# Target elastic constant C33 in crystals of space group R3m: candidate search

Which of 16 crystals of space group R3m has an elastic constant C33 of 296.65 GPa, within 10.00 GPa? The elastic constant C33 is calculated with SevenNet-l3i5 in SevenNet for one candidate at a time.

Earlier calculations give the following values of mean nearest-neighbour distance for the candidates.

```
candidate,mean nearest-neighbour distance (Å)
ScBN2,1.693
GePb2C,2.515
TiCrNi2Sb2,2.564
In2CO,2.190
Zn2Cd3Te5,2.771
Be2Cd3Te5,2.656
TiBiO3,2.016
MgHfZn3O6,2.023
CaMg2HgSe4,2.834
Ga4Sb2AsP,2.505
MgZn4Se5,2.492
ZnGeN2,1.891
In2SbP,2.666
Li3VTe3S,2.378
Ga2CO,1.977
Mg3AlGaO6,1.957
```

Among crystals of space group R3m, a larger mean nearest-neighbour distance mostly goes with a lower elastic constant C33, according to earlier results. The search uses this. GePb2C is calculated first: 55.68 GPa. That is too low. Next comes a crystal with a smaller mean nearest-neighbour distance: ScBN2, at 1.693 Å. It gives 385.98 GPa. A straight line through the last two results puts the target at a mean nearest-neighbour distance of about 1.915 Å. Nearest among those left: ZnGeN2 (1.891 Å), giving 295.27 GPa. This crystal matches the target of 296.65 GPa. The search ends after three runs.